To find the pressure at which CoPt2RuSi4 (Pm) has a density of 9.82 g/cm³ (within 0.01 g/cm³), I did a series of MACE-MPA-0 runs with MACE 0.3.16. We can run at 0, 1.5, 3, 4.5 and 6 GPa, but not at anything in between or beyond those.

I started at 0 GPa, which gave 9.74 g/cm³. So far the value had come out too low. As pressure raises the density, the sensible next step was 3 GPa, and that run gave 9.89 g/cm³. A straight line through the last two runs reaches the target at about 1.6 GPa. The nearest available setting is 1.5 GPa, which gave 9.82 g/cm³. That falls within the tolerance, so no further runs were needed.